## Which of the crystals that contain zirconium has the wanted formation energy: work so far

Among 10 crystals that contain zirconium, we want one with a formation energy of -3.34 eV/atom, accepting a deviation of up to 0.05 eV/atom. The candidates are run one by one with MACE-MPA-0+D3(BJ) in MACE 0.3.16.

Earlier calculations already give the volume per atom for every candidate. These values are collected here.

```
candidate       structure  volume per atom (Å³)
Zr2HfTiS8            C222                  21.6
Ba2Sr2Zr3HfO12       P4mm                  14.7
NaLaZr2O6            Imm2                  13.6
ZrHfO4               Pmmn                  11.3
ZrTiO4               Pnc2                  11.5
Y2ZrCdO6           P2_1/c                  13.7
ZrTiPb2O6            I4mm                  13.7
Zr2HfTiS4O4            C2                  17.1
MgZrO3               P4mm                  14.6
Sr2ZrPbO6           Fm-3m                  14.9
```

Earlier results for crystals that contain zirconium show that those with a larger volume per atom mostly have a higher formation energy. We use this to guide the choice of candidates.

The first candidate is Y2ZrCdO6, and its formation energy comes out as -3.12 eV/atom.

Since the value is too high, we picked NaLaZr2O6, which has a smaller volume per atom of 13.6 Å³. The result is -3.36 eV/atom.

That matches the target of -3.34 eV/atom within the tolerance, and the search ends after two runs.